I wanted to find the share of Se replaced by Sb at which GeSeS (Cc) has a gap between filled and empty levels of 1.793 eV (tolerance 0.090 eV), so I ran VASP with PBEsol at several settings. Any run I do has to be at one of 0, 8.33, 12.5 and 25 %, as no other settings are possible.

The first calculation was at 25 %. It came out at 0.000 eV. The value from my first run was too low, and that run had used the last setting available in that direction. That left one side only, so I tried 8.33 % and got 0.289 eV. I was heading the right way but hadn't reached the target, so I tried 0 % next. The result was 1.813 eV. That falls within the tolerance, so I did not need further runs. It took three runs in all.